Which of 12 crystals of space group P4/mbm that contain oxygen has a density of 6.98 g/cm³, within 0.10 g/cm³? The density is calculated with PBEsol in Quantum ESPRESSO 7.5, one candidate at a time. The mean atomic mass of each candidate is already known:

```
candidate	mean atomic mass (u)
SrTiO3	36.70
Sr2RuSnO6	49.10
SrZrO3	45.37
SrHfO3	62.82
Sr2MgWO6	47.94
NaTaO3	50.39
ZrTiPb2O6	64.95
LiNbO3	29.57
Sr2TaGaO6	52.19
Sr2NiWO6	51.38
SrNbO3	45.70
NaSbO3	38.55
```

For crystals of space group P4/mbm that contain oxygen, earlier results link a higher mean atomic mass to a higher density in most cases. The choice of the next candidate follows this trend. First comes SrZrO3. Its density is 5.48 g/cm³. The value is too low. With a higher mean atomic mass of 62.82 u, SrHfO3 is next and gives 7.73 g/cm³. Since the value lies above the target, Sr2TaGaO6 is chosen next for its lower mean atomic mass of 52.19 u. It yields 7.10 g/cm³. A straight line through the two latest results gives about 50.17 u for the mean atomic mass. The nearest candidate left, NaTaO3 at 50.39 u, gives 7.02 g/cm³. The result lies within the tolerance, so this crystal is the one sought. The search took four runs.